# Search over pressure for the target band gap of MgCdS2 (R-3m)

At what pressure does the band gap of MgCdS2 (R-3m) reach 1.48 eV, within 0.01 eV? Calculations with PBE+SOC in FLEUR MaX-R8.1 were used to find out. Structures were relaxed with r2SCAN first, and the properties were then calculated on those fixed structures with a different method. Bear in mind that we can only look at 0, 4, 8 and 12 GPa, since those are the settings for which runs can be done here.

A first calculation at 0 GPa yields 1.39 eV. The first run sat at one end of the available settings and its value came out too low. That leaves only the settings on one side, so the next run uses 4 GPa, which gives 1.44 eV. A straight-line estimate through the last two runs lands at about 7.2 GPa. Since 8 GPa is the nearest available setting, that was run next, giving 1.48 eV. This is within the tolerance of the target, so the search stops here after three runs.

For reference, here are the runs from this entry in the order in which they were done.

```
pressure (GPa),band gap (eV)
0,1.39
4,1.44
8,1.48
```